Here I looked for the biaxial strain in the (001) plane that gives CoPd (Pmma) a maximum instantaneous d-shell moment of 1.883 μB, allowing a deviation of 0.004 μB. All runs used PBEsol+DMFT in w2dynamics 1.1.5 on the bands of Quantum ESPRESSO 7.5. The structures were not relaxed with the same method. That step had been done with PBEsol beforehand. The DMFT results are for the paramagnetic state at 600 K. Keep in mind that we can only run the calculations at -3, -1.5, 0, +1.5 and +3 %, so the answer has to be one of those settings.

Starting at 0 %, the value is 1.903 μB. This is above the target. With only one point it is not clear in which direction to move, so I tried +1.5 % next, which gives 1.926 μB. From the last two runs, a linear estimate gives about -1.3 %. Taking the nearest available setting, -1.5 %, the result is 1.881 μB. This is close enough to the target of 1.883 μB, and the search ends after three runs.